The aim is to identify which of 9 point defects in crystals that contain nitrogen has a defect formation energy of 10.858 eV within 0.400 eV. Candidates are calculated one after another with PBE in the unnamed plane-wave code. Values of maximum shift of a host atom from earlier calculations are given for each candidate in the following table.

```json
[
  {"candidate": "Hf2TiCN2", "crystal structure": "Imm2", "defect": "Hf-on-Ti antisite, cell of 30 atoms", "max. shift of a host atom (Å)": 0.035},
  {"candidate": "Ge3N4", "crystal structure": "P6_3/m", "defect": "Ge vacancy, cell of 41 atoms", "max. shift of a host atom (Å)": 0.321},
  {"candidate": "AlGaIn2N4", "crystal structure": "Pm", "defect": "Al vacancy, cell of 31 atoms", "max. shift of a host atom (Å)": 0.401},
  {"candidate": "NbMo2CN2", "crystal structure": "P3m1", "defect": "Mo vacancy (next to 6 N), cell of 23 atoms", "max. shift of a host atom (Å)": 0.131},
  {"candidate": "NbN", "crystal structure": "WC type", "defect": "Nb vacancy, −0.5% biaxial strain in the (0001) plane, cell of 35 atoms", "max. shift of a host atom (Å)": 0.158},
  {"candidate": "Ge2SiN4", "crystal structure": "Cc", "defect": "Ge vacancy (site 2 of 2), cell of 27 atoms", "max. shift of a host atom (Å)": 0.171},
  {"candidate": "Si3Ge3N8", "crystal structure": "Pm", "defect": "Si vacancy (site 2 of 3), cell of 27 atoms", "max. shift of a host atom (Å)": 0.233},
  {"candidate": "W6MoN7", "crystal structure": "Cm", "defect": "W vacancy (site 3 of 6), cell of 41 atoms", "max. shift of a host atom (Å)": 0.135},
  {"candidate": "GaAlN2", "crystal structure": "Cm", "defect": "N vacancy (site 1 of 4), −3.6% biaxial strain in the (100) plane, cell of 31 atoms", "max. shift of a host atom (Å)": 0.149}
]
```

Candidates are selected using a trend found in earlier results for point defects in crystals that contain nitrogen: those with a larger maximum shift of a host atom mostly have a higher defect formation energy.

A first calculation is made for the N vacancy in GaAlN2, yielding 4.184 eV.

This result is below the target, so a crystal with a larger maximum shift of a host atom is taken next: the Si vacancy in Si3Ge3N8, whose maximum shift of a host atom is 0.233 Å. It gives 11.021 eV.

This is within the tolerance around the target of 10.858 eV, so this crystal is the one sought. The search is ended after two runs.